**Volume per atom of Sc2AlGaO6 (P-6m2) as a function of strain along [1-100] under uniaxial stress**

We want the strain along [1-100] under uniaxial stress at which Sc2AlGaO6 (P-6m2) has a volume per atom of 10.55 Å³, give or take 0.01 Å³. I used PBEsol in the unnamed code to find it. The settings available to me are -2.25, -1.5, -0.75 and 0 %, and nothing in between.

At 0 %, the first result is 10.64 Å³. Right now the value is too high. Since stretching a crystal usually gives it more volume, I moved to -0.75 %. The value there is 10.61 Å³.

A linear estimate through the last two runs points to about -2.25 %. -2.25 % is the nearest setting available, and it gives 10.55 Å³. This is close enough to 10.55 Å³. The search ends after three runs.